This section determines, by CHGNet 0.3.0 calculations in the chgnet package, the biaxial strain in the (0001) plane that brings the volume per atom of Ru (hcp) to 14.18 Å³ with a tolerance of 0.02 Å³. The set of permitted settings is limited to -1, 0, +1 and +2 %, and any run must use one of these.

The first run, at 0 %, gives 13.96 Å³. The value so far is too low. Since stretching a crystal usually gives it more volume, the next setting lies on the side this indicates, and +1 % gives 14.09 Å³. The last two points, joined by a straight line, meet the target at around +1.7 %. Taking the nearest available setting, +2 %, the result is 14.19 Å³. This falls within tolerance, so the search is complete after three runs.

All runs discussed in this section are collected in the table below, in chronological order.

| strain (%) | volume per atom (Å³) |
|---|---|
| 0 | 13.96 |
| 1 | 14.09 |
| 2 | 14.19 |